## K2CoI4 (P2_1/m): solving for the biaxial strain in the (001) plane at a wanted density

The aim is the biaxial strain in the (001) plane at which K2CoI4 (P2_1/m) has a density of 3.885 g/cm³ (tolerance 0.005 g/cm³). Runs were done with PBEsol in VASP. Only -0.8, 0, +0.8 and +1.6 % can be run, and nothing in between.

A first run at 0 % yields 3.919 g/cm³.
The last value is too high, and stretching a crystal usually lowers its density. The next setting is therefore +1.6 %, with a result of 3.855 g/cm³.
A straight-line estimate through the last two runs gives about +0.85 %. Running the nearest setting, +0.8 %, yields 3.886 g/cm³.
This meets the target within the tolerance. Total: three runs.